The goal is to find the biaxial strain in the (100) plane at which the minimum direct gap of LuNbSi2O8 (I-4m2) comes to 2.677 eV, give or take 0.010 eV. The tool for this is PBE, run in CP2K. Runs were possible at a fixed set of values, namely 0, +1.2, +2.4 and +3.6 %.

We start at +1.2 %. The result is 2.598 eV. So far the value is too low. To learn which way to move, we also run at +2.4 %. That gives 2.524 eV. A straight line through the last two runs reaches the target at about -0.1 %. The nearest available setting is 0 %, which gives 2.677 eV. The value at 0 % is 2.677 eV, close enough to 2.677 eV. The whole search needed three runs.